Solution sheet: pressure and the volume per atom of HfTiVN3 (P3m1)

The target is a volume per atom of 9.60 Å³ for HfTiVN3 (P3m1), within 0.02 Å³. The setting to vary is the pressure. Each run uses PBEsol in Quantum ESPRESSO 7.5. Runs are possible only at 0, 4, 8 and 16 GPa.

The first run is at 8 GPa. It gives 9.49 Å³. The result is too low. Recall that pressure lowers the volume per atom. We therefore try 4 GPa and get 9.60 Å³. The value lies within the tolerance, so we stop.